Selection by formation energy from crystals of space group P2_1/c that contain oxygen

Which of 13 crystals of space group P2_1/c that contain oxygen has a formation energy of -1.68 eV/atom, within 0.09 eV/atom? Formation energy is calculated for one candidate at a time with PBE+U in VASP. The table lists the volume per atom of every candidate, taken from earlier calculations.

```
candidate    volume per atom (Å³)
K4Ni2O5                     16.81
Co2Ag2O3                    13.51
Rb2Co2Ag4O5                 22.03
Sr2MnIrO6                   13.07
Mn3AgO2F6                   13.07
Tb2AlFeO6                   11.10
VCuSb2O6                    15.25
V2Fe2Sb2O9                  13.98
LiYCrO4                     12.98
Cr2CoAs2O10                 12.43
Sm2VFeO6                    12.05
Mn3Ge2O8                    12.43
La2FeCoO6                   12.29
```

For crystals of space group P2_1/c that contain oxygen, earlier results indicate that the formation energy is mostly higher where the volume per atom is larger. Candidates are selected accordingly.

V2Fe2Sb2O9 is calculated first. Result: -1.96 eV/atom. The value is too low. VCuSb2O6, whose volume per atom is larger at 15.25 Å³, is calculated next and gives -1.72 eV/atom. With -1.72 eV/atom, VCuSb2O6 meets the target of -1.68 eV/atom after two runs.